Selection by electron affinity among films with (111) faces

This section searches 10 films with (111) faces for one whose electron affinity is 3.541 eV, within 0.200 eV. Each candidate is calculated separately with HSE06 in VASP. The crystal structures were relaxed beforehand with PBEsol, a different method from the one used for these values.

The band gap of each candidate, known from earlier calculations, is listed in the following table.

| candidate | crystal structure | film | band gap (eV) |
|---|---|---|---|
| Ge3F(111) | – | 10 Å, H-capped, F at the surface | 0.9 |
| Si(111) | diamond | 12.6 Å, H-capped | 1.6 |
| Si3F(111) | – | 9 Å, H-capped, F at the surface | 1.6 |
| Ag2O(111) | Pn-3m | 5.4 Å | 1.7 |
| CeO2(111) | fluorite | 9.3 Å | 3.6 |
| SrF2(111) | – | 10 Å, F at the surface | 8.2 |
| Cs2GeCl6(111) | Fm-3m | 11.8 Å | 3.7 |
| Cu2O(111) | Pn-3m | 9.8 Å | 1.9 |
| CaF2(111) | fluorite | 15.6 Å | 8.6 |
| Ge4Br(111) | – | 13 Å, H-capped, Br at the surface | 0.9 |

In selecting candidates, use was made of the observation that films with (111) faces with a larger band gap mostly have a smaller electron affinity, according to earlier results. For the first candidate, Ag2O(111), the electron affinity comes out as 4.297 eV. The value exceeds the target. The next candidate therefore has a larger band gap: CeO2(111), at 3.6 eV, which gives 3.674 eV. As the result lies within the tolerance, the search ended with this crystal.